# Which of the crystals of space group P4mm has the wanted density

I wanted one of 12 crystals of space group P4mm with a density of 4.11 g/cm³, within 0.30 g/cm³. The candidates were calculated one by one with r2SCAN in VASP. Known mean atomic mass for all candidates:

| candidate | mean atomic mass (u) |
|---|---|
| YCd2PC | 71 |
| WMoO6 | 47 |
| WMoS6 | 59 |
| Ti2Cu5AgW2 | 89 |
| WMoSe6 | 94 |
| KIn2PC | 62 |
| Mn2AlGaSn2 | 74 |
| KSnO3 | 41 |
| TiVCN | 31 |
| HfSnPb2O6 | 81 |
| In5Ag2Sn | 114 |
| TaNbCo3Ru3 | 94 |

What helps here is that, in earlier results for crystals of space group P4mm, a higher mean atomic mass has mostly come with a higher density. So the mean atomic mass can guide which one to check. Starting with HfSnPb2O6, the calculated density is 9.62 g/cm³. Since the result is above the target, I picked a crystal with a lower mean atomic mass, KSnO3 with 41 u, and got 4.14 g/cm³. This crystal fits 4.11 g/cm³, which means the search is over after two runs.